The aim is to identify one of 12 crystals that contain strontium with a volume per atom of 21.691 Å³, accurate to 0.600 Å³, and optB88-vdW calculations in CP2K 2026.2 are carried out candidate by candidate. The following table records the mean atomic mass, already known for every candidate.

```json
[
  {"candidate": "SrTiO3 (I4/mcm)", "mean atomic mass (u)": 36.7},
  {"candidate": "SrHg2As2 (R-3m)", "mean atomic mass (u)": 127.7},
  {"candidate": "SrCd2As2 (P-3m1)", "mean atomic mass (u)": 92.5},
  {"candidate": "SrZn2Ge2 (I4/mmm)", "mean atomic mass (u)": 72.7},
  {"candidate": "SrPbAsI (R3m)", "mean atomic mass (u)": 124.2},
  {"candidate": "SrGa2 (P6/mmm)", "mean atomic mass (u)": 75.7},
  {"candidate": "SrCd2Ge2 (I4/mmm)", "mean atomic mass (u)": 91.5},
  {"candidate": "SrS3 (Aea2)", "mean atomic mass (u)": 46.0},
  {"candidate": "Sr2TiO4 (I4/mmm)", "mean atomic mass (u)": 41.0},
  {"candidate": "SrCaTi2O6 (I-42m)", "mean atomic mass (u)": 31.9},
  {"candidate": "SrCu2Sb2 (P-3m1)", "mean atomic mass (u)": 91.6},
  {"candidate": "BaSrLi2P2 (Imm2)", "mean atomic mass (u)": 50.1}
]
```

The choice of candidates was guided by earlier results for crystals that contain strontium, in which a higher mean atomic mass is mostly accompanied by a larger volume per atom.

1. The first candidate is SrCu2Sb2, whose volume per atom comes out as 25.719 Å³.
2. Because the last value is too high, SrZn2Ge2 is chosen next for its lower mean atomic mass of 72.7 u, yielding 21.557 Å³.

This crystal is therefore the one that was sought, and the search ended there.